# Screening crystals that contain oxygen by mean nearest-neighbour distance

Among 13 crystals that contain oxygen, which one reaches a mean nearest-neighbour distance of 2.2080 Å, to within 0.0200 Å? Candidates are calculated one by one with HSEsol in the unnamed plane-wave code. The following table gives the known mean atomic mass for every candidate.

```
candidate         structure  mean atomic mass (u)
YIn3O6                   R3                    53
VO2                  rutile                    28
Ca2Ni2O5             P4/mmm                    31
WO3                  P4/nmm                    58
ZrSiO4             I4_1/amd                    31
LaLuO3                 Pnma                    72
Y2O3                   R-3c                    45
Ca2ScRuO6             Fm-3m                    32
Y3InO6                   R3                    48
AlCuO2             P6_3/mmc                    31
SrTiO3     cubic perovskite                    37
YInO3                   R3c                    50
W2S3O3                 C2/m                    64
```

Among crystals that contain oxygen, the mean atomic mass and the mean nearest-neighbour distance have mostly risen together in earlier results: where the mean atomic mass is higher, the mean nearest-neighbour distance is usually larger. The search uses this as a guide.

Starting with SrTiO3, the mean nearest-neighbour distance is 2.0923 Å. The value falls short, so I move to Y3InO6, where the mean atomic mass is higher (48 u). It gives 2.1743 Å. A linear estimate from the last two results gives a mean atomic mass of about 53 u. The closest remaining candidate is YIn3O6 (53 u). Its result is 2.1216 Å. YIn3O6 does not follow the rule of thumb: its result moved away from the target. So mean atomic mass is not the whole story. The search goes on. Since the value is too low, a higher mean atomic mass is needed. WO3 has 58 u and gives 1.8041 Å. The result for WO3 moved away from the target, against the rule of thumb, so mean atomic mass is not all that matters. The search continues. Since the value is too low, a higher mean atomic mass is needed. LaLuO3 has 72 u and gives 2.2233 Å. This is the crystal that was looked for, so the search ends here.